**Si11Ge (P-4m2): the biaxial strain in the (001) plane needed for a target mean nearest-neighbour distance**

Calculations with revPBE in GPAW determine at which biaxial strain in the (001) plane the mean nearest-neighbour distance of Si11Ge (P-4m2) reaches 2.4110 Å, to within 0.0020 Å. The accessible settings are limited to 0, +1.2, +2.4 and +3.6 %.

At 0 %, the first run yields 2.3870 Å.

The current value is too low, and stretching a crystal usually moves its atoms apart. This points to +2.4 % as the next setting. It gives 2.4122 Å. The value falls within the tolerance, and no further runs are needed.